Among 9 crystals that contain tin, one with a minimum direct gap of 2.4 eV (within 0.1 eV) is sought. Candidates are calculated one after the other with PBEsol in GPAW.

From earlier calculations, volume per atom is available for every candidate and is given in the table below.

```
candidate         volume per atom (Å³)
Si6Ge7Sn (R3)                   22.281
SrSnO3 (Pnma)                   13.208
BaSc2SnO6 (R32)                 13.259
SnC3O8 (C2)                      9.374
SiSn2CO8 (Cmmm)                 10.968
Sc2Cd3SnO8 (Cm)                 13.694
ZrSnO4 (Cmmm)                   12.426
TiCd2SnO6 (R3)                  12.335
HfTiSn2O6 (I4mm)                13.197
```

The choice was guided by a trend seen in earlier results for crystals that contain tin: a larger volume per atom mostly comes with a smaller minimum direct gap.

The search begins with HfTiSn2O6. Its minimum direct gap comes out as 2.1 eV. To bring the result up, TiCd2SnO6 was tried, having a smaller volume per atom of 12.335 Å³. It gives 2.3 eV. The search therefore stops here, since this is the crystal that was sought.